### Progress report: biaxial strain in the (0001) plane and the density of CdGeP2 (R3m)

This part concerns CdGeP2 (R3m). Using PBEsol calculations in VASP, I search for the biaxial strain in the (0001) plane at which its density is 4.59 g/cm³, give or take 0.02 g/cm³. I have set up calculations at -3, -1.5, 0, +1.5 and +3 % only. Settings between these values are not possible.

At 0 % I get 4.50 g/cm³.

The value so far was too low. Since stretching a crystal usually lowers its density, I moved to −1.5 %, on the side this points to, and obtained 4.59 g/cm³. This meets the target within the tolerance, so I concluded the search after two runs.